Search over biaxial strain in the (010) plane for a chosen Fermi velocity of PtMo (Pmma)

Calculations with LDA in Quantum ESPRESSO 7.5 were used to find at which biaxial strain in the (010) plane the Fermi velocity of PtMo (Pmma) came to 3.88 ×10⁵ m/s, within 0.01 ×10⁵ m/s. Only the settings 0, +0.75, +1.5 and +2.25 % were open to calculation.

At +0.75 %, the starting point, the result was 3.97 ×10⁵ m/s.

The value lay above the target. Since a single run gave no direction, a second was made at 0 %, giving 3.88 ×10⁵ m/s.

With this value inside the tolerance, the search was complete after two runs.